For Al2GaN3 (P4/nmm), we seek the pressure that brings the minimum direct gap to 3.977 eV, allowing a deviation of 0.030 eV. The values come from VASP calculations with MGGAC. The structures used here are those obtained from a preceding relaxation with r2SCAN. Calculations are available at 0, 5, 10 and 20 GPa and at no other settings.

At 0 GPa, the starting point, the result is 3.630 eV.

Since the first run sat at a limit of the range and undershot, the remaining candidates all lie on one side. Of these, 10 GPa comes next, with a result of 3.957 eV. This lies within the tolerance of the target, and the search ends after two runs.